Question: which of 12 crystals that contain chlorine reaches a density of 2.60 g/cm³, within 0.20 g/cm³? I answer it one calculation at a time, with PET-OMAD-S in UPET.

I already have the mean atomic mass for each candidate. It is listed here:

| candidate | structure | mean atomic mass (u) |
|---|---|---|
| Mg2Cd2P2BrCl | C2 | 56.3 |
| Ag2AuCl3 | P-3m1 | 86.5 |
| LiCuCl2 | Pmn2_1 | 35.3 |
| Ba10Br4N5Cl | R-3m | 89.9 |
| Hg2Ge2N3Cl3 | R3 | 69.5 |
| Cs2TeCl6 | Fm-3m | 67.3 |
| CaMoS2Cl | I-4m2 | 47.1 |
| K2TeCl6 | Fm-3m | 46.5 |
| KSn2PCl6 | P4/mmm | 52.0 |
| Zn4Cd2Hg2P4BrCl3 | Fmm2 | 74.9 |
| Sn2Pb2P2BrCl | P2/m | 103.6 |
| Cs2Pb2Br3Cl3 | P-4m2 | 102.6 |

I rely on a trend seen in earlier results for crystals that contain chlorine: a higher mean atomic mass usually means a higher density.

I start with Cs2TeCl6. Its density comes out at 3.54 g/cm³.

Too high. Moving to a lower mean atomic mass, the next choice is KSn2PCl6 (52.0 u), which yields 2.91 g/cm³.

A linear estimate gives a mean atomic mass of about 44.5 u. Among the remaining candidates, K2TeCl6 is closest with 46.5 u. It gives 2.70 g/cm³.

So this is the one, and I stop here.